### Target formation energy within crystals that contain lead: candidate search

Sought is the crystal among 14 crystals that contain lead with a formation energy of -2.39 eV/atom, within 0.10 eV/atom. The formation energy is calculated one candidate at a time with PBEsol in Quantum ESPRESSO.

Values of mean nearest-neighbour distance already calculated for the candidates are collected in the following table.

```
candidate          structure  mean nearest-neighbour distance (Å)
Pb5Se4S               I4/mmm                               3.0028
HgPb3Te3Se               R3m                               2.9249
PbF2                    Pnma                               2.4233
SrTiSnPbO6            P4/mmm                               2.1377
BaPb3F8                Pm-3m                               2.5688
ZnBePbSe3               P3m1                               2.4150
NaPb5                P-42_1m                               3.0885
Pb2SeS                 P-4m2                               2.8556
SnPb4Te3S2              R-3m                               3.0694
ScPb2BiO6             P4/mmm                               2.1976
LaAlPbO4                I4mm                               2.0925
SiPbO3      cubic perovskite                               2.0059
Pb3Se2S                 Immm                               2.9889
Pb5As3H             P6_3/mcm                               2.9111
```

For crystals that contain lead, earlier calculations indicate that the formation energy is mostly higher where the mean nearest-neighbour distance is larger. Candidates are selected with this in mind. The search starts with Pb2SeS, for which -0.29 eV/atom is obtained. This is too high, so a crystal with a smaller mean nearest-neighbour distance is taken next: LaAlPbO4, with 2.0925 Å. It gives -2.66 eV/atom. A straight line through the last two points meets the target at a mean nearest-neighbour distance of about 2.1794 Å. The nearest remaining crystal is ScPb2BiO6 (2.1976 Å), which gives -1.57 eV/atom. From a straight line through the two latest results, a mean nearest-neighbour distance of about 2.1185 Å is expected. Of the remaining crystals, SrTiSnPbO6 (2.1377 Å) is nearest, giving -2.34 eV/atom. With four runs made in total, this crystal is identified as the one sought.